Finding a crystal with a chosen effective electron mass among sheets that contain tungsten

The question here is which of 9 sheets that contain tungsten has an effective electron mass of 0.401 mₑ, within 0.005 mₑ. We calculate the effective electron mass for one candidate at a time, using PBEsol in GPAW. Before these calculations, the structures were relaxed with a different method, r2SCAN.

We start from results that are already available. Earlier calculations give the following values of band gap for the candidates.

| candidate | band gap (eV) |
|---|---|
| W2Mo2Te4Se3S | 1.26 |
| WMoTe2S2 | 1.02 |
| W2MoTe3Se2S | 1.23 |
| W2Mo2Te4SeS3 | 1.11 |
| WMoTe2SeS | 1.16 |
| W2MoSe2S4 | 1.64 |
| W2MoTe4Se2 | 1.11 |
| W2MoTeSe2S3 | 1.47 |
| WMoTe2Se2 | 1.26 |

In sheets that contain tungsten, as earlier results show, the effective electron mass mostly decreases as the band gap becomes larger. This served as our guide in the search. For W2MoTe4Se2, the first candidate, the calculated effective electron mass is 0.416 mₑ. Too high, so we move to a larger band gap. The candidate WMoTe2SeS has 1.16 eV and gives 0.535 mₑ. The result for WMoTe2SeS moved away from the target, against the rule of thumb, so the band gap is not all that counts. We continue the search. To bring the value down, we take W2MoSe2S4, which has a larger band gap (1.64 eV). This gives 0.399 mₑ. This is the crystal we were looking for, so the search ends here.